## Finding the biaxial strain in the (001) plane that gives Si (diamond) a wanted minimum direct gap

At which biaxial strain in the (001) plane does the minimum direct gap of Si (diamond) reach 3.243 eV, within 0.009 eV? This is answered with HSE06@PBE calculations in GPAW. All structures used here come from an earlier relaxation with PBEsol. Possible runs are restricted to the settings -3, -2, -1 and 0 %.

The first run, at 0 %, gives 3.301 eV. First run: extreme setting, value too high. Only the settings on one side remain, so -2 % comes next. Result: 3.181 eV. From the last two results, a straight line meets the target at roughly -1.0 %. The run at -1 %, the closest available, gives 3.240 eV. That is close enough to the target 3.243 eV, and the search ends after three runs.